Target: a film height of 2.844 Å, within 0.006 Å, for NiIBr (single layer). Setting varied: biaxial strain in its plane. Method: PBEsol in VASP 6.6.1. Calculations are available only at 0, +1, +2 and +4 %.

At 0 %, the first run yields 2.857 Å. An extreme setting was tried first and returned a value above the target. The search continues on the one side left, with +2 %, which gives 2.801 Å.

The target sits between the runs at 0 % and +2 %. The run at +1 % in between gives 2.829 Å. The search ends without a match. The neighbouring settings 0 % and +1 % give results on either side of 2.844 Å, both outside the tolerance. 0 % comes closest, with 2.857 Å. Linear interpolation puts the target at about +0.5 %.